Search among films with (001) faces that contain germanium for a target work function

Target: a work function of 4.706 eV, within 0.040 eV. Candidates: 15 films with (001) faces that contain germanium. Each is calculated in turn with PBEsol in Quantum ESPRESSO.

From earlier calculations, the candidates have the following values of mean nearest-neighbour distance.

```
candidate        crystal structure                    film  mean nearest-neighbour distance (Å)
GeC(001)                 rock salt                   6.5 Å                               2.1469
Ru2SiGe(001)                  P2_1                   9.5 Å                               2.3918
MoGe2(001)                       –  8 Å, Ge at the surface                               2.6437
IrGe(001)                        –  9 Å, Ge at the surface                               2.4526
ZrGe(001)                rock salt                  16.2 Å                               2.6729
GeO2(001)                 I4_1/amd                   6.8 Å                               1.8933
AlMoGe(001)                      –  8 Å, Al at the surface                               2.6077
Ir3SiGe2(001)                    –  9 Å, Si at the surface                               2.4105
WMo2Si2Ge4(001)               C2/m                   6.2 Å                               2.5798
Ir3Ge2Pb(001)                    –  9 Å, Pb at the surface                               2.4913
ZrGe2(001)                    Cmcm                   3.8 Å                               2.6005
Fe2SiGe(001)                  P2_1                   4.5 Å                               2.3045
Co2GeSeS2(001)                P2_1                   5.5 Å                               2.1887
TiRuGe(001)                 P4/nmm                  18.2 Å                               2.5805
RuGe(001)                    P2_13                   7.2 Å                               2.4643
```

For films with (001) faces that contain germanium, earlier results indicate that the work function is mostly smaller where the mean nearest-neighbour distance is larger. The search uses this to decide which candidate to try.

First candidate: MoGe2(001), with 4.460 eV. The result is below the target. WMo2Si2Ge4(001) has a smaller mean nearest-neighbour distance (2.5798 Å) and is tried next. It gives 4.532 eV. A linear estimate from the last two results gives a mean nearest-neighbour distance of about 2.4254 Å. The nearest candidate left is Ir3SiGe2(001) (2.4105 Å). Result: 4.792 eV. The last two results, joined by a straight line, point to a mean nearest-neighbour distance of about 2.4665 Å. RuGe(001), at 2.4643 Å, is the closest left. It gives 4.707 eV. This is the crystal searched for. The search ends.